We look for the biaxial strain in the (001) plane at which Ge4TeSe2S (Pm) has a minimum direct gap of 1.263 eV, within 0.005 eV. All runs use HSE06 in PySCF. Relaxation of the structures was done earlier, with rVV10. Runs are possible only at 0, +0.75, +1.5 and +2.25 %.

The first run, at +0.75 %, gives 1.218 eV. The value is too low. With one run the direction is unknown, so we try 0 %, which gives 1.189 eV.

A straight line through the last two results meets the target at about +1.91 %, so we run at the nearest available setting, +2.25 %, and get 1.283 eV. By a straight line through the last two points, the target lies near +1.77 %. At +1.5 %, the closest available, the result is 1.260 eV. The target, 1.263 eV, is met within tolerance. Search complete.